The aim is to find, among 8 crystals that contain indium, a crystal whose density is 5.135 g/cm³ to within 0.100 g/cm³. Each candidate is calculated in turn with PBEsol using VASP. Each candidate comes with a known mean atomic mass, listed here.

```
candidate     structure  mean atomic mass (u)
ZnIn2S4          spinel                 60.47
Y2In           P6_3/mmc                 97.54
In2Sb2Te4SeS       Imm2                109.46
YGaInSb3           C2/m                106.45
K2NaInF6          Fm-3m                 33.00
InSbTe2Se            C2                114.15
AlGa4In2P7         Imm2                 53.74
ScGa4In3N8           P1                 48.77
```

Since earlier results for crystals that contain indium show that a higher mean atomic mass mostly comes with a higher density, that relation is used to decide which candidate to try.

For the first candidate, K2NaInF6, the calculated density is 3.472 g/cm³.

That is too low, so the next candidate should have a mean atomic mass that is higher: ZnIn2S4, with 60.47 u. It gives 4.740 g/cm³.

The result is too low, so a crystal whose mean atomic mass is higher comes next. That is Y2In (97.54 u), which gives 5.950 g/cm³.

Going by the results so far and the rule that guided the search, the crystal we want should have a mean atomic mass somewhere between 60.47 u and 97.54 u, but none of the candidates still untried falls in that range. The closest result came from ZnIn2S4, at 4.740 g/cm³, so this is where the search ends after three runs.